We searched among 12 crystals of three elements for one with a bulk modulus of 64.2 GPa, within 8.0 GPa, calculating the bulk modulus with PET-OMAD-S in UPET for one candidate at a time. For each candidate, the mean nearest-neighbour distance obtained in earlier calculations is given in the table below.

```
candidate  structure  mean nearest-neighbour distance (Å)
Al4RuOs3       Im-3m                               2.5880
Si3SnC4          R3m                               1.9082
LiSiGe           R3m                               2.4954
NbMoB4        P6/mmm                               1.9817
Rb4I3Br        Pm-3m                               3.5981
Pb2SeS         Fd-3m                               2.9821
In3As2P         Imm2                               2.5777
InTlS2        I4/mcm                               2.6993
Cd4Se3S           Cm                               2.5811
Pt2SiGe         Pmma                               2.4842
Sc3NbN4        Pm-3m                               2.2081
ZnCd3S4        P-43m                               2.4077
```

Earlier results for crystals of three elements link a larger mean nearest-neighbour distance to a lower bulk modulus in most cases, and this tendency served as a guide in choosing among them.

The search started with Pb2SeS, whose bulk modulus comes out as 50.5 GPa.

As the value lies below the target, the search continued with InTlS2, which has a smaller mean nearest-neighbour distance of 2.6993 Å and gives 30.9 GPa.

Unexpectedly in light of the rule of thumb, InTlS2 brings the value further from the target, implying that more than the mean nearest-neighbour distance is involved. We then continued the search. As the value lies below the target, the search continued with In3As2P, which has a smaller mean nearest-neighbour distance of 2.5777 Å and gives 56.2 GPa.

The crystal thus meets the target of 64.2 GPa within the tolerance and is the one the search was aimed at.